Search among point defects in crystals that contain carbon for a target change in volume per atom

The aim is to find, among 14 point defects in crystals that contain carbon, one with a change in volume per atom of 3.34 %, within 0.10 %. Candidates are calculated one after the other with MACE-MPA-0 in MACE. Earlier calculations give the distance to the site's neighbours of each candidate:

| candidate | crystal structure | defect | mean distance to neighbours (Å) |
|---|---|---|---|
| ScTaC2 | R-3m | O-doped, cell of 28 atoms | 2.33 |
| Ga2CS | P3m1 | Zn-doped, +2% biaxial strain in the (0001) plane, cell of 36 atoms | 2.21 |
| Hf4CN3 | Pm-3m | S-doped, cell of 32 atoms | 2.42 |
| W2MoC3 | P-6m2 | 8.33% P | 2.30 |
| Hf4C3N | R-3m | P-doped, cell of 32 atoms | 2.44 |
| Zr4CN3 | Cmmm | S-doped, cell of 32 atoms | 2.48 |
| Si7C | Pmm2 | In-doped, cell of 32 atoms | 2.60 |
| TiTaC2 | P4/mmm | Hf-doped, cell of 32 atoms | 2.25 |
| HfNb3C2N2 | P-6m2 | B-doped, cell of 32 atoms | 2.29 |
| ZrNb3Si2C6 | P3m1 | N-doped, cell of 36 atoms | 2.01 |
| TiNbC2 | R-3m | N-doped, cell of 28 atoms | 2.23 |
| TaNb2CN2 | I4mm | S-doped, cell of 30 atoms | 2.51 |
| Si3SnC4 | P-43m | Bi-doped, cell of 64 atoms | 2.20 |
| Si4Ge3C | P-43m | As-doped, cell of 32 atoms | 2.45 |

Earlier results for point defects in crystals that contain carbon show that those with a larger distance to the site's neighbours mostly have a larger change in volume per atom. This guides the choice of candidates.

1. Run 1: Hf-doped TiTaC2, with a change in volume per atom of 1.36 %.
2. The result falls short of the target. Next comes S-doped Hf4CN3, whose distance to the site's neighbours is larger at 2.42 Å. Result: 2.49 %.
3. The last two results define a straight line that reaches the target at a distance to the site's neighbours of about 2.55 Å. The next candidate, S-doped TaNb2CN2 (2.51 Å), gives 3.36 %.

The crystal meets the criterion, so no further candidate is needed. Total: three runs.